The density of InCu3O2 (Pmma) was to be brought to 7.818 g/cm³, within 0.090 g/cm³, by choosing the pressure. Each run used r2SCAN in VASP 6.6.1. Runs were possible only at 0, 4, 8 and 16 GPa.

The search started at 4 GPa, which gave 6.514 g/cm³.

The last value came out too low. As pressure raises the density, the appropriate side was clear, and 8 GPa produced 7.166 g/cm³.

The direction was right, the step too small. The next run, at 16 GPa, gave 7.803 g/cm³.

This was within the tolerance, and the search for 7.818 g/cm³ ended after three runs.